Which of 10 films with (10-10) faces has an electron affinity of 4.35 eV, within 0.09 eV? Candidates are calculated one after another with LDA in PySCF. Prior to these calculations, the structures had been relaxed with PBEsol. The band gap of each candidate is known from earlier calculations and is listed below.

| candidate | crystal structure | film | band gap (eV) |
|---|---|---|---|
| AlSb(10-10) | wurtzite | 11.3 Å | 1.008 |
| HgS(10-10) | P3_221 | 11.9 Å | 1.402 |
| Sn3Se2S(10-10) | P-3m1 | 10.8 Å | 0.234 |
| GaN(10-10) | wurtzite | 8.3 Å | 1.639 |
| LiBr(10-10) | wurtzite | 3.6 Å | 5.225 |
| Sn3Te2S(10-10) | P-3m1 | 7.5 Å | 0.441 |
| Ca2HN(10-10) | P-3m1 | 9.0 Å | 1.360 |
| ZnSe(10-10) | wurtzite | 3.4 Å | 2.306 |
| CdTe(10-10) | wurtzite | 7.9 Å | 1.448 |
| CdS(10-10) | NiAs type | 9.9 Å | 0.605 |

Among films with (10-10) faces, a larger band gap has mostly been found together with a smaller electron affinity in earlier calculations, and the search is guided accordingly. The search starts with HgS(10-10), for which 4.72 eV is obtained. Since the value is too high, GaN(10-10) is calculated next for its larger band gap of 1.639 eV. The result is 4.41 eV. The search among the crystals ends here, since this one fulfils the condition.